Which of 11 crystals of space group Pna2_1 has a band gap of 2.8 eV, within 0.1 eV? We calculate the band gap one candidate at a time with PBEsol in VASP.

Earlier calculations provide the following formation energies for the candidates.

| candidate | formation energy (eV/atom) |
|---|---|
| LiAlSe2 | -1.059 |
| MgSiSb2 | -0.006 |
| MgGeP2 | -0.293 |
| MgCl2 | -1.805 |
| NbAsO4 | -2.120 |
| MgSiN2 | -1.320 |
| MgSiP2 | -0.413 |
| MgSiAs2 | -0.283 |
| SbO2 | -1.487 |
| ScBN2 | -1.294 |
| GaCuO2 | -1.244 |

Among crystals of space group Pna2_1, a higher formation energy has mostly gone with a smaller band gap in earlier results. We use this to pick candidates.

Starting with MgGeP2, we obtain a band gap of 1.3 eV. The result is below the target. Next is GaCuO2, with a lower formation energy of -1.244 eV/atom, giving 0.2 eV. For GaCuO2, the value went the wrong way despite its formation energy, which shows that other factors matter too. The search goes on. Since the value falls short, we try NbAsO4, whose formation energy is lower at -2.120 eV/atom. It gives 2.8 eV. This crystal fits the search, and no further candidates need to be checked.